Finding the biaxial strain in the (001) plane at which CdGeP2 (I-42d) has the required minimum direct gap

r2SCAN calculations in VASP 6.6.1 are used to find at which biaxial strain in the (001) plane the minimum direct gap of CdGeP2 (I-42d) equals 1.11 eV, within 0.02 eV. The accessible settings are limited to 0, +1.5, +3 and +4.5 %, and no intermediate values can be run.

The first run, at 0 %, gives 1.24 eV. With the first run at the end of the available range and its result too high, all remaining candidates lie on one side. +1.5 % is tried next and gives 1.12 eV. Here the result falls within the tolerance, which concludes the search.